CdP2 (Pna2_1): setting the lattice parameter b by pressure

The question is which pressure brings the lattice parameter b of CdP2 (Pna2_1) to 5.349 Å, within 0.005 Å. Calculations with r2SCAN in VASP answer it. Runs are possible only at 0, 1, 2, 3 and 4 GPa.

Starting at 1 GPa yields 5.400 Å.

The value so far is too high. It is known that pressure usually shortens the lattice parameters. This points to 2 GPa. The run there gave 5.372 Å.

A straight line through the last two runs reaches the target near 2.8 GPa. The nearest available setting is 3 GPa. It gives 5.346 Å.

The result lies within the tolerance. No further runs are needed.

For reference, each run from the steps above is listed here in sequence.

```
pressure (GPa),b (Å)
1,5.400
2,5.372
3,5.346
```